## Value of share of Se replaced by Te giving a required lattice parameter b for Hf4Se5S3 (single layer)

Which share of Se replaced by Te gives Hf4Se5S3 (single layer) a lattice parameter b of 13.32 Å, within 0.02 Å? This is determined with SevenNet-l3i5 in SevenNet 0.13.0. Runs are possible only at the following settings: 0, 20, 60, 80 and 100 %.

The first run, at 20 %, gives 13.02 Å. This is too low, and one run does not show which way to go. A second run at 60 % gives 13.17 Å. By a straight line through the last two runs, the target lies near 100 %. At 100 %, the nearest available setting, the result is 13.32 Å. This is within the tolerance. The search is complete after three runs.